In this part I wanted to find out which of 10 crystals of space group P3m1 that contain arsenic has a lattice parameter a of 4.3225 Å, within 0.0400 Å. I calculated the lattice parameter a for one candidate at a time with r2SCAN+D4 in the unnamed code.

Since the mean atomic mass was already available for all candidates, I collected it in this table.

| candidate | mean atomic mass (u) |
|---|---|
| Ga6AsPN4 | 48.36 |
| GaIn2Sb2As | 102.97 |
| Al6AsPN4 | 26.98 |
| In2AsP | 83.88 |
| AlIn2AsP2 | 65.58 |
| Al2GaAs2P | 50.75 |
| AlSb2AsP2 | 67.90 |
| In6AsPN4 | 70.90 |
| GaIn2As3 | 87.35 |
| Al2GaBiAs2 | 80.42 |

I chose the next candidate based on earlier results for crystals of space group P3m1 that contain arsenic, where a higher mean atomic mass usually comes with a larger lattice parameter a.

The search started with Al2GaBiAs2, whose lattice parameter a turned out to be 4.1509 Å.

The value was too low. I therefore picked GaIn2As3, with a higher mean atomic mass of 87.35 u, and got 4.2017 Å.

Since the result was below the target, I moved to a higher mean atomic mass and tried GaIn2Sb2As (102.97 u), which gave 4.4141 Å.

In the end, the search gave no crystal in the range I needed. My results and the search rule placed the wanted mean atomic mass between 87.35 u and 102.97 u, and none of the candidates still open to me has a value there. The nearest result I obtained belongs to GaIn2Sb2As, with 4.4141 Å.